We want to find the pressure at which Li2Te (antifluorite) has a density of 3.59 g/cm³, with a tolerance of 0.02 g/cm³. To do this, we run PBE calculations in VASP at several settings. Keep in mind that the search is limited to the settings 0, 1.5, 3 and 4.5 GPa, because runs can only be carried out at these.

Our first calculation is at 0 GPa. The result is 3.40 g/cm³. The result so far is too low. Since pressure raises the density, the next setting should lie on the side that corrects this, so we ran 1.5 GPa, which gave 3.58 g/cm³. This result meets the target within the tolerance, so we stopped the search at this point.